**The share of Se replaced by S that gives Zn4TeSe3 (Amm2) a chosen formation energy**

This search looks for the share of Se replaced by S that brings the formation energy of Zn4TeSe3 (Amm2) to −0.830 eV/atom. A deviation of up to 0.004 eV/atom is accepted. All runs use PET-MAD-S 1.6 in UPET. Only the settings 0, 33.3, 66.7 and 100 % were available for the runs.

We begin at 33.3 %. The result is −0.804 eV/atom. The value exceeds the target. A second run at 0 % is needed to find the direction. It yields −0.783 eV/atom.

A straight line through the last two runs reaches the target at about 75 %. The nearest available setting is 66.7 %. It gives −0.830 eV/atom. The run at 66.7 % gives −0.830 eV/atom, which is close enough to −0.830 eV/atom. This concludes the search.